We want the pressure that brings the lattice parameter c of Ge2Sn4Te3Se3 (P2/m) to 10.3643 Å, give or take 0.0100 Å. Calculations with PBEsol, run in CP2K, are used to find it. Worth bearing in mind that runs are limited to 0, 1, 2 and 4 GPa.

Starting at 1 GPa, the result is 10.5153 Å. 4 GPa was chosen next because pressure usually shortens the lattice parameters and the last value was too high. It comes out at 10.3653 Å. This meets the target of 10.3643 Å to within the tolerance, and the search ends.